Screening crystals that contain bismuth for a target elastic constant C44

Which of 13 crystals that contain bismuth has an elastic constant C44 within 2.00 GPa of 60.66 GPa? Candidates are calculated one by one with SevenNet-0+D3(BJ) in SevenNet.

The table lists the mean nearest-neighbour distance of each candidate, taken from earlier calculations.

```
candidate	mean nearest-neighbour distance (Å)
Bi5SbSe6 (P3m1)	2.915
NaHf2BiO6 (P4/mmm)	2.198
NaZr2BiO6 (P4/mmm)	2.226
Sc3BiO6 (R3)	2.099
Bi2Se3 (R3m)	2.902
Bi4Sb2Te5Se (P3m1)	3.046
LiTi2BiO6 (P4/mmm)	2.076
ScGa2BiO6 (R3)	2.008
Al4BiSb3 (P-4m2)	2.675
BiSbTeSe2 (R-3m)	2.898
Bi5AsTe3Se3 (P3m1)	2.957
Cs4TaBiF12 (P-3m1)	2.296
Ga2InBiO6 (P-3m1)	2.029
```

The candidates are crystals that contain bismuth. For such crystals that contain bismuth, earlier results link a larger mean nearest-neighbour distance with a lower elastic constant C44 in most cases. The choice relies on this link. Starting with Bi4Sb2Te5Se, the result is 17.91 GPa. The result is too low, so the next candidate has a smaller mean nearest-neighbour distance: Cs4TaBiF12, at 2.296 Å. It gives 4.73 GPa. The result for Cs4TaBiF12 moved away from the target, against the rule of thumb, so mean nearest-neighbour distance alone does not decide the outcome. The search continues. Since the value is below the target, a crystal with a smaller mean nearest-neighbour distance is chosen next. This is Ga2InBiO6 (2.029 Å), which gives 79.18 GPa. Fitting a straight line to the last two points gives a target mean nearest-neighbour distance near 2.095 Å. Sc3BiO6, with 2.099 Å, is the nearest candidate left and gives 61.75 GPa. After four runs, Sc3BiO6 gives 61.75 GPa and meets the target.